The question for PH4F (P6_3mc) is at which share of P replaced by As its density reaches 0.86 g/cm³, within 0.02 g/cm³. We are answering it with PBE+D3(BJ) calculations in the unnamed code. For now, the set of settings we can run is limited to 0, 25, 50, 75 and 100 %.

First up is the run at 0 %, which gives 0.66 g/cm³. A value that is too low from the very end of the range narrows things down to one side. Our next run therefore used 25 %, and it returned 0.77 g/cm³.

A straight line through the last two runs reaches the target at about 45 %. The nearest setting we can use is 50 %, which gives 0.87 g/cm³. We are now within the tolerance of the target, so no further runs are needed. In total the search took three runs.